## Searching crystals of three elements for a given minimum direct gap

There are 12 crystals of three elements to choose from. We look for one with a minimum direct gap of 4.03 eV, within 0.20 eV, calculating one candidate at a time with PBE+D3(BJ) in SIESTA 5.4.2. A separate relaxation with PBEsol supplied the crystal structures.

We know the mean atomic mass of all candidates beforehand. It is given in the table.

```
candidate   structure  mean atomic mass (u)
Li8SnO6           R-3                 18.01
Al3InO6            R3                 29.18
Ga3InAs4        P-4m2                 77.96
Na4PbO4           P-1                 40.35
BaLa2Cl8         C2/m                 63.52
Ge2SiN4            Pm                 32.77
Na2PbO2    P2_12_12_1                 57.04
Zn5Se2S3          R3m                 58.10
In2AsP           Pmm2                 83.88
Cs2SnF6         P-3m1                 55.39
Si3Ge3N8           C2                 29.59
Al4Bi2O9         Pbam                 44.66
```

Among crystals of three elements, a higher mean atomic mass has in earlier results mostly gone together with a smaller minimum direct gap. The search draws on this tendency. Starting with Al3InO6, we obtain 3.81 eV. The value lies below the target. A lower mean atomic mass is called for, and Li8SnO6, at 18.01 u, gives 4.05 eV. With this result the target is met within the tolerance. This crystal is the answer, and the search took two runs.